Candidates come from a set of 13 crystals that contain gallium, and PBEsol calculations in the unnamed plane-wave code give the band gap of each in turn until one reaches 0.9 eV, within 0.1 eV.

From earlier calculations, the mean nearest-neighbour distance of every candidate is already known:

| candidate | structure | mean nearest-neighbour distance (Å) |
|---|---|---|
| AlGaAg2S4 | I-4 | 2.33 |
| Sr2AlGaGe2 | Pmm2 | 2.77 |
| Al2Ga4As3P3 | P1 | 2.38 |
| ScGa2 | cubic Laves | 2.77 |
| AlGa3As2P2 | R3m | 2.39 |
| Sc4Ga3InN8 | P2/m | 2.12 |
| AlGa2In3AsN5 | P3m1 | 2.05 |
| Ga5BP6 | Cm | 2.19 |
| AlGa2In3P6 | C222 | 2.42 |
| GaIn3Sb4 | R3m | 2.76 |
| La2AlGaO6 | R-3 | 2.01 |
| Al4GaSb5 | Imm2 | 2.66 |
| AlGaCu2O4 | P-3m1 | 1.87 |

For crystals that contain gallium, earlier results indicate that the mean nearest-neighbour distance and the band gap mostly move in opposite directions. The search therefore picks candidates by their mean nearest-neighbour distance.

For the first candidate, AlGaAg2S4, the calculation yields a band gap of 1.4 eV. The result lies above the target. We move to a larger mean nearest-neighbour distance and take AlGa2In3P6 (2.42 Å), which yields 1.2 eV. To bring the result down toward the target, we choose a larger mean nearest-neighbour distance: Al4GaSb5 with 2.66 Å, giving 0.9 eV. This crystal matches the target of 0.9 eV, so no further candidate is needed.